The task is to find, among 13 crystals with the Heusler structure, a crystal with an elastic constant C12 of 134.74 GPa, within 8.00 GPa. We calculate the elastic constant C12 for one candidate after another, with SevenNet-l3i5 in SevenNet. For reference, we list the volume per atom of each candidate. These values come from earlier calculations.

```
candidate  volume per atom (Å³)
CoCu2Ru                   12.56
LiAg2Bi                   20.85
Co2PdGe                   12.76
ZrAlCu2                   15.22
TaAlFe2                   12.88
Ni2OsSi                   12.18
FeRu2Pb                   15.51
LuYCu2                    20.23
YInCu2                    18.36
Co2PtGe                   12.81
AuPt2Sn                   17.74
VAlFe2                    11.62
MnNi2Si                   11.47
```

Among crystals with the Heusler structure, a larger volume per atom has mostly gone together with a lower elastic constant C12 in earlier results. This helps us decide which candidate to try next.

The calculation for TaAlFe2 comes first and gives 224.90 GPa. That lies above the target, so we look for a larger volume per atom. The choice is FeRu2Pb, whose volume per atom is 15.51 Å³, and the result is 136.82 GPa. The result lies within the tolerance, which makes this the crystal sought. No further candidates need to be checked.